Consider 12 crystals that contain zirconium. Using PBE+D3(BJ) in GPAW, we calculate the formation energy candidate by candidate until one reaches -0.7618 eV/atom within 0.0600 eV/atom. Before any calculation, the mean atomic mass of all candidates is known. It is listed below.

| candidate | structure | mean atomic mass (u) |
|---|---|---|
| ZrSnS4 | P-3m1 | 56.4 |
| ZrCl | wurtzite | 63.3 |
| ZrSnTe2Se2 | P2/m | 103.8 |
| ZrHf2TeS5 | P3m1 | 81.8 |
| ZrWMo2S8 | Pmm2 | 60.3 |
| ZrNbGe2O8 | Pmm2 | 38.1 |
| ZrNbSn4Se6S6 | P3m1 | 73.6 |
| ZrSnTeSe3 | P3m1 | 95.7 |
| ZrPtP2I2 | Pm | 100.3 |
| ZrHfSn2S8 | P3m1 | 63.6 |
| ZrTi2SeS5 | P3m1 | 47.4 |
| ZrTaGe2O8 | Pmm2 | 45.5 |

To guide the choice, we use what earlier results for crystals that contain zirconium show, namely that a higher mean atomic mass usually comes with a higher formation energy.

The search opens with ZrHfSn2S8, whose formation energy is -1.1223 eV/atom. The value lies below the target, so the next candidate should have a higher mean atomic mass. We take ZrHf2TeS5, with 81.8 u, and obtain -1.5456 eV/atom. This time the rule of thumb fails: ZrHf2TeS5 lies further from the target than before, so the mean atomic mass cannot be all that counts. The search continues. We are below the target and therefore move to a higher mean atomic mass. For ZrSnTe2Se2, at 103.8 u, we find -0.6291 eV/atom. Joining the last two results by a straight line, we expect the target near a mean atomic mass of 100.6 u. The closest remaining candidate is ZrPtP2I2, at 100.3 u, which yields -0.5806 eV/atom. The result for ZrPtP2I2 moved away from the target, against the rule of thumb, so the mean atomic mass is not all that counts. We continue the search. We are above the target and therefore move to a lower mean atomic mass. For ZrSnTeSe3, at 95.7 u, we find -0.7479 eV/atom. We have therefore found the crystal we were looking for, after five runs in total.